Search over pressure for a given mean nearest-neighbour distance of B6AsN5 (Cm)

The aim of this series of runs is to find the pressure at which the mean nearest-neighbour distance of B6AsN5 (Cm) reaches 1.600 Å, within 0.001 Å. Each run is an r2SCAN calculation in the unnamed code. The settings available for runs are 0, 4, 8 and 12 GPa, and each run uses exactly one of them.

A first calculation at 0 GPa returns 1.606 Å. The value so far was too high, and since pressure usually brings the atoms closer together, the search moved to 8 GPa, which gave 1.595 Å. From a straight line through the previous two points, the target should lie at about 4.4 GPa. The run at 4 GPa, the closest setting available, returns 1.600 Å. That result lies close enough to the target of 1.600 Å, and no further runs were needed.